## Which of the crystals that contain copper has the wanted c-axis lattice thermal conductivity at 300 K

We look for a crystal with a c-axis lattice thermal conductivity at 300 K of 16.8 W/(m K) within 1.0 W/(m K) among 10 crystals that contain copper. Each candidate gets its own PBEsol calculation in VASP 6.6.1. We start from the known mean atomic mass of all candidates:

| candidate | mean atomic mass (u) |
|---|---|
| LuCuS2 (P3m1) | 75.7 |
| InCuO2 (P6_3/mmc) | 52.6 |
| Cu2HgGeTe4 (I-42m) | 113.8 |
| Ba2CuClO2 (R-3m) | 67.6 |
| CuSbS2 (P3m1) | 62.4 |
| CuGeAsTe (R3m) | 84.7 |
| GaCuO2 (P6_3/mmc) | 41.3 |
| Zn2GaCuS4 (I-42m) | 49.0 |
| CuPN2 (I-42d) | 30.6 |
| LaCuO2 (R-3m) | 58.6 |

Earlier results for crystals that contain copper show that those with a higher mean atomic mass mostly have a lower c-axis lattice thermal conductivity at 300 K. We use this to guide the choice. A first calculation for Ba2CuClO2 yields 2.6 W/(m K). The result falls short of the target. Next comes GaCuO2, whose mean atomic mass is lower at 41.3 u, and it yields 39.3 W/(m K). A straight line through the last two results places the target at a mean atomic mass of about 57.4 u. Among the remaining candidates, LaCuO2 comes nearest, with 58.6 u, and gives 17.5 W/(m K). That matches the target 16.8 W/(m K) within the tolerance, and the search stops at this crystal after three runs.